To find a crystal among 16 films that contain indium with an ionisation energy of 4.775 eV (within 0.100 eV), I calculated candidates one at a time using PBE in CP2K. All calculations start from structures already relaxed with PBEsol.

Earlier calculations give the band gap of every candidate, listed below.

```json
[
  {"candidate": "Al2Ga2InAs5(11-20)", "crystal structure": "R3m", "film": "4.1 Å", "band gap (eV)": 1.684},
  {"candidate": "InBAs2(11-20)", "crystal structure": "P3m1", "film": "7.5 Å", "band gap (eV)": 0.462},
  {"candidate": "MgGaInO4(11-20)", "crystal structure": "R3m", "film": "5.0 Å", "band gap (eV)": 1.637},
  {"candidate": "In3SbP2(100)", "crystal structure": "I-4m2", "film": "4.3 Å", "band gap (eV)": 1.072},
  {"candidate": "InBP2(11-20)", "crystal structure": "R3m", "film": "7.3 Å", "band gap (eV)": 0.610},
  {"candidate": "MgAlInO4(11-20)", "crystal structure": "R3m", "film": "4.9 Å", "band gap (eV)": 1.775},
  {"candidate": "In3AsPN(11-20)", "crystal structure": "P3m1", "film": "4.0 Å", "band gap (eV)": 1.601},
  {"candidate": "AlGaIn2O6(11-20)", "crystal structure": "R-3", "film": "10.5 Å", "band gap (eV)": 1.446},
  {"candidate": "YSc2InN4(100)", "crystal structure": "I-4m2", "film": "6.9 Å", "band gap (eV)": 0.893},
  {"candidate": "In2O3(100)", "crystal structure": "Pbcn", "film": "4.0 Å", "band gap (eV)": 0.944},
  {"candidate": "Lu3InN4(010)", "crystal structure": "C2/m", "film": "8.3 Å", "band gap (eV)": 0.325},
  {"candidate": "GaIn4As4P(010)", "crystal structure": "Imm2", "film": "6.3 Å", "band gap (eV)": 0.178},
  {"candidate": "GaIn3As2P2(010)", "crystal structure": "Cm", "film": "6.2 Å", "band gap (eV)": 0.475},
  {"candidate": "TaInSe2S2(001)", "crystal structure": "P2_1/c", "film": "12.7 Å", "band gap (eV)": 0.283},
  {"candidate": "In3SbAs2(110)", "crystal structure": "–", "film": "13 Å, Sb at the surface", "band gap (eV)": 0.341},
  {"candidate": "Al3InAs4(010)", "crystal structure": "Cm", "film": "6.1 Å", "band gap (eV)": 0.347}
]
```

To pick the next candidate, it helps that earlier results for films that contain indium show the ionisation energy mostly rising with the band gap: a larger band gap tends to mean a higher ionisation energy. The first candidate is MgAlInO4(11-20), and its ionisation energy comes out as 5.718 eV. Since the result is above the target, I picked In3SbP2(100), with a smaller band gap of 1.072 eV, and got 4.772 eV. This crystal matches 4.775 eV within tolerance, which ends the search.